The aim here is to find the biaxial strain in the (100) plane at which TaW (Cmmm) attains a maximum zone-centre phonon frequency without LO shift of 212 cm⁻¹, to within 1 cm⁻¹. The answer comes from calculations with PBEsol, run in GPAW. Within this study, a crystal can be computed at -3.6, -2.4, -1.2 and 0 % only.

Starting at 0 % gives a value of 200 cm⁻¹. The search began at the very edge of the available settings, and that first result fell short. The next step was therefore −2.4 %, and it produced 212 cm⁻¹. This meets the target within the tolerance, and two runs were needed in all.